## Screening films with (010) faces for a chosen electron affinity

Out of 9 films with (010) faces, which one has an electron affinity of 3.93 eV within 0.03 eV? Candidates are calculated one at a time with PBEsol in GPAW 26.7.0 to answer this.

Here are the values of band gap for the candidates, all from earlier calculations:

```
candidate      crystal structure             film  band gap (eV)
TaAlO4(010)                 Pbcn           11.3 Å            3.3
Al5InAs6(010)                 Cm            6.1 Å            0.3
AlInP2(010)               Pmc2_1            6.9 Å            1.5
In3Sb2As(010)               Imm2            6.8 Å            0.2
Si3Sn(010)                  Fmm2  4.8 Å, H-capped            1.0
MgSiN2(010)               Pna2_1            6.5 Å            2.7
Ge2SnSe3(010)                 Cm            4.0 Å            1.0
CaCdS2O8(010)               Amm2            6.9 Å            3.9
TaNbO5(010)               P2_1/m            9.6 Å            2.0
```

The choice of candidates is guided by earlier results for films with (010) faces, in which a larger band gap has mostly gone together with a smaller electron affinity.

1. For the first candidate, Al5InAs6(010), the calculated electron affinity is 5.07 eV.
2. As the result lies above the target, the search continues with MgSiN2(010), where the band gap is larger at 2.7 eV, and obtains 2.76 eV.
3. From a straight line through the last two points, the target should lie at a band gap of around 1.5 eV. AlInP2(010), at 1.5 eV, is the closest of those left and gives 3.92 eV.

Since this meets the target value 3.93 eV, the search is finished.